The strain along [11-20] under uniaxial stress is sought at which MgZnO2 (P3m1) has a uniaxial stress of -1.268 GPa within 0.300 GPa. Each run is a rigid-ion Morse calculation in LAMMPS 22 Jul 2025. The accessible settings are limited to -3, -1.5, +1.5 and +3 %.

At +3 %, the first result is 2.347 GPa.

So far the value is too high, and more stretching needs more tensile stress. This points to -1.5 %, which gives -1.430 GPa.

This meets the target within the tolerance, and no further runs are needed.